The task is to find a crystal with a band gap of 2.146 eV among 11 films with (11-20) faces that contain sulfur. A result within 0.050 eV counts. We run PBE in Quantum ESPRESSO, one candidate at a time.

The table below lists the mean nearest-neighbour distance for each candidate. These values come from earlier calculations.

\begin{tabular}{lrrr}
\hline
candidate & crystal structure & film & mean nearest-neighbour distance (Å) \\
\hline
NaBiSeS(11-20) & R3m & 4.1 Å & 2.63 \\
MgZnSeS(11-20) & P3m1 & 8.1 Å & 2.37 \\
Y4CdAs4S(11-20) & R3m & 6.8 Å & 2.68 \\
Sn5Se3S2(11-20) & R-3m & 4.2 Å & 2.72 \\
Zn5Se2S3(11-20) & R3m & 5.9 Å & 2.33 \\
Pb5SeS4(11-20) & R-3m & 4.3 Å & 2.74 \\
Zn3Se2S(11-20) & P3m1 & 8.0 Å & 2.37 \\
Ca2Zn2SeS3(11-20) & P3m1 & 4.2 Å & 2.43 \\
SnPb2Se2S(11-20) & P3m1 & 4.3 Å & 2.74 \\
Cd5Te4S(11-20) & R3m & 4.6 Å & 2.70 \\
ScTlS2(11-20) & P6\_3/mmc & 7.6 Å & 2.61 \\
\hline
\end{tabular}

For films with (11-20) faces that contain sulfur, past results show a trend. When the mean nearest-neighbour distance is larger, the band gap is mostly smaller. We let this guide the search.

The first candidate is Cd5Te4S(11-20). Its band gap comes out at 1.946 eV. Since the value is too low, a crystal with a smaller mean nearest-neighbour distance is chosen next. This is NaBiSeS(11-20), with 2.63 Å, and it gives 2.134 eV. That is our crystal. In total we made two runs.